The aim was to find the biaxial strain in the (0001) plane at which the density of MgZn2CdO4 (R3m) reached 5.182 g/cm³ within 0.010 g/cm³. This was determined from PBE calculations in VASP. The grid of settings comprised -1.5, -0.75, 0, +0.75 and +1.5 % only.

Starting at 0 %, we obtained 5.133 g/cm³. The run so far had given a value that was too low. The next setting, -1.5 %, was taken on the side indicated because stretching a crystal usually lowers its density. It yielded 5.233 g/cm³. A straight line through the last two runs reached the target at about -0.74 %. The nearest available setting was -0.75 %, which gave 5.183 g/cm³. This was within the tolerance, and the search ended.